### Choosing one of the crystals that contain selenium by its mean nearest-neighbour distance

The question here was which of the 9 crystals that contain selenium reaches a mean nearest-neighbour distance of 2.880 Å to within 0.010 Å. I used r2SCAN in GPAW and calculated the candidates one after the other. Before calculating anything, I listed the known mean atomic mass of every candidate.

\begin{tabular}{lrr}
\hline
candidate & structure & mean atomic mass (u) \\
\hline
Ge3SnSe4 & C2/m & 81.56 \\
NaAlSe2 & I-42d & 51.98 \\
Ga4TeSeS2 & Fmm2 & 68.70 \\
Mg3ZnTe2Se2 & Cmmm & 68.93 \\
YSe & rock salt & 83.94 \\
Mg3CdTe2Se2 & Pmmm & 74.81 \\
NaCu4Se3S & P3m1 & 60.68 \\
CaZnCdSe3 & P3m1 & 75.80 \\
CdSnSe2 & P-4m2 & 97.27 \\
\hline
\end{tabular}

Since earlier results for crystals that contain selenium show that a higher mean atomic mass mostly means a larger mean nearest-neighbour distance, I used the mean atomic mass to decide where to look next. I started with Mg3ZnTe2Se2, which gave 2.755 Å. The value was too low. I therefore picked CaZnCdSe3, with a higher mean atomic mass of 75.80 u, and got 2.579 Å. The result for CaZnCdSe3 moved away from the target, against the rule of thumb, so the mean atomic mass is clearly not all that matters. I continued the search anyway. Since the result was below the target, I moved to a higher mean atomic mass and tried YSe (83.94 u), which gave 2.877 Å. So this is the crystal I was searching for, and I stopped at this point.